# Setting the mean nearest-neighbour distance of Rh (fcc) by adjusting the thickness of a film with (111) faces

Problem: find the thickness of a film with (111) faces for which the mean nearest-neighbour distance of Rh (fcc) is 2.6729 Å, within 0.0008 Å. Method: calculations with r2SCAN, carried out in GPAW 26.7.0. Only the settings 4.4, 6.6, 8.9 and 11.1 Å are available for the runs, so the answer has to be one of these.

A first run is made at 11.1 Å, and it gives 2.6745 Å. Next comes 6.6 Å, which gives 2.6521 Å. It is chosen because the first run, made at the extreme setting, gave a value that was too high, so only settings on the opposite side are left to try. Between 6.6 Å and 11.1 Å the value passes the target, so 8.9 Å is chosen next. The result is 2.6725 Å. This is within the tolerance of the target, so the search ends here.